### Pressure needed for the target minimum direct gap of MgZnSe2 (R3m)

Using PBEsol+D3(BJ) in GPAW, we search for the pressure at which the minimum direct gap of MgZnSe2 (R3m) equals 1.869 eV within 0.020 eV. Only the settings 0, 1.5, 3, 4.5 and 6 GPa are available for runs.

At 1.5 GPa, the first run gives 1.774 eV. The value is too low, but a single run cannot tell which way to move. At 4.5 GPa we get 1.930 eV.

A linear estimate from the last two runs puts the target near 3.3 GPa. We run at 3 GPa, the closest available setting, and get 1.855 eV. This is close enough to the target, and the search ends after three runs.